Screening crystals with the cubic perovskite structure for a wanted band gap

Which of these 12 crystals with the cubic perovskite structure has a band gap of 2.434 eV, give or take 0.100 eV? We go through them one by one, computing the band gap with LAK in VASP. The geometries used here come from an earlier relaxation with r2SCAN. Here is the mean atomic mass for each candidate, known before we start:

| candidate | mean atomic mass (u) |
|---|---|
| TiBiO3 | 61.0 |
| LaAgO3 | 59.0 |
| NaNiF3 | 27.7 |
| RbNiF3 | 40.2 |
| CsNiF3 | 49.7 |
| CsSnBr3 | 98.3 |
| KGeI3 | 98.5 |
| KNiF3 | 31.0 |
| SrTiO3 | 36.7 |
| HfPbO3 | 86.7 |
| BaNbO3 | 55.6 |
| AlBiO3 | 56.8 |

For crystals with the cubic perovskite structure, earlier results show that the mean atomic mass and the band gap mostly move in opposite directions, with a higher mean atomic mass going along with a smaller band gap, and that guides the search.

Our first pick is RbNiF3. It comes out at 3.548 eV.

We're above the target, so we pick AlBiO3, whose mean atomic mass of 56.8 u is higher. That gives 2.337 eV.

So the search stops here, since this crystal is the one we were after, found after two runs.